Among 8 crystals that contain indium, we look for one with a minimum optical phonon frequency of 65.2 cm⁻¹, within 2.0 cm⁻¹. Each candidate is calculated in turn, using PET-MAD-S 1.6 in UPET 0.3.1. From earlier calculations, the candidates have these values of bulk modulus:

| candidate | bulk modulus (GPa) |
|---|---|
| MgInS2I (P2/m) | 33.71 |
| YSc4Al2InN8 (Cm) | 147.10 |
| AlInTe2 (R-3m) | 39.96 |
| In4PN3 (P-43m) | 111.72 |
| InCu6Bi (Pmm2) | 96.74 |
| Be2InCuS4 (I-42m) | 83.57 |
| In2BAsP2 (Cm) | 79.72 |
| NaInS2 (I-42d) | 32.18 |

We choose with a rule drawn from earlier results for crystals that contain indium: a higher bulk modulus mostly means a higher minimum optical phonon frequency.

1. We calculate AlInTe2 first and obtain 51.6 cm⁻¹.
2. Too low. The next candidate, In2BAsP2, has a higher bulk modulus (79.72 GPa) and gives 66.1 cm⁻¹.

The search is therefore over: this crystal meets the requirement.